Starting from 16 crystals with the half-Heusler structure, candidates were calculated one by one with PBEsol in Quantum ESPRESSO to find one with a net spin moment per atom of 0.491 μB, within 0.040 μB.

The mean nearest-neighbour distance of each candidate was known from earlier calculations and is listed below.

| candidate | mean nearest-neighbour distance (Å) |
|---|---|
| MnCoS | 2.31 |
| MnPtSi | 2.48 |
| MnNiSb | 2.52 |
| MnCoSe | 2.39 |
| VNiAs | 2.40 |
| MnPdSb | 2.65 |
| VPtSi | 2.49 |
| CoNiSi | 2.29 |
| MnHgSi | 2.66 |
| MnCoSb | 2.48 |
| CoCuPt | 2.41 |
| NiMoSi | 2.40 |
| VWSi | 2.53 |
| MnPtSb | 2.66 |
| MnAuSi | 2.56 |
| MnCoTe | 2.51 |

Candidates were chosen using a trend seen in earlier results for crystals with the half-Heusler structure, where a larger mean nearest-neighbour distance mostly came with a larger net spin moment per atom. First, MnHgSi was calculated, giving 1.459 μB. This was too high, so a crystal with a smaller mean nearest-neighbour distance came next: VNiAs, with a mean nearest-neighbour distance of 2.40 Å. It gave 0.629 μB. A linear estimate from the last two results placed the target near a mean nearest-neighbour distance of 2.36 Å. The closest remaining candidate was MnCoSe, at 2.39 Å, which gave 1.333 μB. For MnCoSe, the value moved the wrong way despite the rule of thumb, which showed that the mean nearest-neighbour distance was not the only factor. The search was continued. Since the value was too high, CoNiSi was calculated next, as its mean nearest-neighbour distance of 2.29 Å was smaller. The result was 0.474 μB. With this, the crystal matching 0.491 μB had been found, after four runs.